### Finding the biaxial strain in the (110) plane at which TiO2 (rutile) has the desired density

For TiO2 (rutile), the biaxial strain in the (110) plane is sought at which the density equals 4.13 g/cm³ to within 0.01 g/cm³. The calculations use PET-OMat-S in UPET. Runs can be carried out at the following settings only: -1.2, 0, +1.2 and +2.4 %.

The initial run at +1.2 % gives a value of 4.05 g/cm³.

It is known that stretching a crystal usually lowers its density. With the current value too low, this points to 0 % as the next setting, which gives 4.13 g/cm³. The target is 4.13 g/cm³, and this result falls within the tolerance. The search ends after two runs.